The question is which of 14 crystals of space group Amm2 has a maximum zone-centre phonon frequency without LO shift of 566.71 cm⁻¹, within 10.00 cm⁻¹. The maximum zone-centre phonon frequency without LO shift is calculated for one candidate at a time with PET-OMat-S in UPET 0.3.1.

From earlier calculations, mean nearest-neighbour distance is available for every candidate and is given in the table below.

```
candidate    mean nearest-neighbour distance (Å)
Ga4PN3                                      2.03
Co3Cu3Bi2                                   2.55
SrTiZnNi2                                   2.50
Ni5AuSn2                                    2.60
Mg6AuSb                                     2.89
NbMnC2                                      1.90
Ga4As3P                                     2.44
HfNbSi4                                     2.55
Ti3CoPd2Ge3                                 2.49
Co3NiSn2                                    2.59
Fe2Ni2Pd3Pt                                 2.61
TaNb2P3                                     2.55
Ti3WSi8                                     2.50
In3BBiAs3                                   2.51
```

The choice was guided by a trend seen in earlier results for crystals of space group Amm2: a larger mean nearest-neighbour distance mostly comes with a lower maximum zone-centre phonon frequency without LO shift.

1. For NbMnC2, taken as the first candidate, 791.04 cm⁻¹ is obtained.
2. The value is too high. A candidate with a larger mean nearest-neighbour distance, Ga4As3P at 2.44 Å, was calculated next and yields 322.99 cm⁻¹.
3. As the result is below the target, Ga4PN3 was chosen next for its smaller mean nearest-neighbour distance (2.03 Å). This gives 572.46 cm⁻¹.

This crystal meets the tolerance and is the one that was looked for.